This section identifies which of 11 crystals of space group P-6m2 has a transverse speed of sound of 1.4 km/s, within 0.1 km/s. The transverse speed of sound is calculated for one candidate at a time with SevenNet-0 in SevenNet 0.13.0. The following table gives the known mean atomic mass of every candidate.

| candidate | mean atomic mass (u) |
|---|---|
| ZrHf3N4 | 85.34 |
| Ti2V | 48.89 |
| Co4NiGe | 61.18 |
| Hf2V | 135.97 |
| Zr2V | 77.80 |
| AlAu2PbO4 | 86.51 |
| Co2CuAg | 72.32 |
| Co5Cu | 59.70 |
| Zr3MoN4 | 53.21 |
| La2ScGaO6 | 48.85 |
| InCu2Sb | 90.92 |

Earlier results for crystals of space group P-6m2 show that those with a higher mean atomic mass mostly have a lower transverse speed of sound. This trend guides the choice of candidates.

1. The initial calculation, for Co4NiGe, yields 2.4 km/s.
2. A result above the target calls for a crystal with a higher mean atomic mass. The next candidate, InCu2Sb (90.92 u), gives 1.4 km/s.

This crystal thus meets the target of 1.4 km/s within the tolerance and ends the search after two runs.